## Targeting a prescribed band gap of BP (zinc blende) via the shear strain between [110] and [001]

At which shear strain between [110] and [001] does BP (zinc blende) attain a band gap of 1.224 eV (tolerance 0.020 eV)? This is addressed with r2SCAN calculations performed in the unnamed code. Calculations are available only at the following settings: 0, +1.5, +3 and +4.5 %.

The first setting, 0 %, yields 1.410 eV. With the first result, obtained at the end of the range, exceeding the target, the remaining candidates all lie on one side. +3 % follows and yields 1.236 eV. With this result inside the tolerance, the search concludes after two runs.